Which thickness of a film with (0001) faces gives SiO2 (P3_121) an electron affinity of 4.91 eV, within 0.01 eV? We answer this with PBEsol calculations in VASP 6.6.1. The answer has to come from a fixed set of settings, because runs are possible only at 7.3, 9.1, 10.9 and 12.7 Å.

A first calculation at 12.7 Å gives 4.63 eV. Our first choice is the setting at one end of the range, and the result is too low. Only one side is left to search. We continue with 10.9 Å, which gives 4.65 eV. The last step goes the right way but not far enough, so we move on to 9.1 Å. It gives 4.69 eV. That brings us closer without reaching the target. We go further, to 7.3 Å, which gives 4.92 eV. That value lies close enough to the target, 4.91 eV, and we stop after four runs.

All runs from the steps above appear below, listed in the order we made them.

```
thickness (Å)  electron affinity (eV)
12.7                             4.63
10.9                             4.65
9.1                              4.69
7.3                              4.92
```